Finding the biaxial strain in the (001) plane that gives HfSiO4 (F-43m) a chosen volume per atom

The question here is at which biaxial strain in the (001) plane the volume per atom of HfSiO4 (F-43m) reaches 23.267 Å³, within 0.010 Å³. I answered it with PBE calculations in VASP. The set of possible settings is -2.25, -1.5, -0.75 and 0 %, and no others can be run.

I started at −2.25 %. This gives 23.070 Å³.
So far the result is too low. Since stretching a crystal usually gives it more volume, the next setting should be −0.75 %. The run with −0.75 % gives 23.264 Å³.
This result is within the tolerance of the target. The search ends here.